We want to find the share of Al replaced by Nb at which AlRu (CsCl type) has a lattice parameter a of 3.03 Å, give or take 0.01 Å. To get there we run PET-MAD-S 1.6 calculations in UPET 0.3.1. Keep in mind that runs are possible only at 0, 6.25, 12.5 and 25 %, and at no other setting.

The first run is at 0 %, and it gives 2.98 Å. Since the first run sat at one end of the range and its value was already too low, there is only one direction left to go. So we move to 6.25 %, which gives 2.99 Å.

A straight line through the last two runs reaches the target at about 31.2 %. The nearest setting we can use is 25 %, and it gives 3.03 Å. Close enough, so no further runs are needed.